This search asks which biaxial strain in the (10-10) plane gives LuYAl2O6 (P-3m1) a density of 5.87 g/cm³, to within 0.01 g/cm³. Each step is a PBE calculation in the unnamed plane-wave code. Only the settings -0.8, 0, +0.8 and +1.6 % are available for calculation.

The first run, at 0 %, gives 5.82 g/cm³. The current value is too low. It is known that stretching a crystal usually lowers its density, so the search shifts to -0.8 % and finds 5.87 g/cm³. This one is within the tolerance, and the search finishes.